**Strain along a shortest lattice vector under uniaxial stress as a handle on the band gap of GeSnO4 (single layer)**

Using PBEsol in VASP, we vary the strain along a shortest lattice vector under uniaxial stress for GeSnO4 (single layer) until its band gap comes to 2.761 eV, within 0.010 eV. The set of possible settings is limited to -1.6, -0.8, 0, +0.8 and +1.6 %.

Our first run is at 0 %. It yields 2.895 eV. Too high so far, and with one point the direction is unknown. The run at +1.6 % gives 2.754 eV.

This meets the target of 2.761 eV within the tolerance, so no further runs are needed. In total the search took two runs. Between the runs, exactly 2.761 eV is reached at about +1.521 %, by interpolation.